The target is a maximum zone-centre phonon frequency without LO shift of 115 cm⁻¹ ± 1 cm⁻¹ for GeTe (R3m). The biaxial strain in the (0001) plane is varied and each setting is evaluated with WC in SIESTA. Calculations are available only at the following settings: -1.5, 0, +1.5 and +3 %.

An initial run at -1.5 % gives 126 cm⁻¹. An extreme setting was tried first. Its result was too high, which leaves only the settings on one side of it. Of these, 0 % is run next and gives 123 cm⁻¹. A straight line through the last two runs reaches the target at about +4.0 %. The nearest available setting, +3 %, gives 102 cm⁻¹. The linear estimate is +1.1 %. The nearest setting, +1.5 %, is calculated next and gives 115 cm⁻¹. This meets the target of 115 cm⁻¹ within tolerance, and the search stops.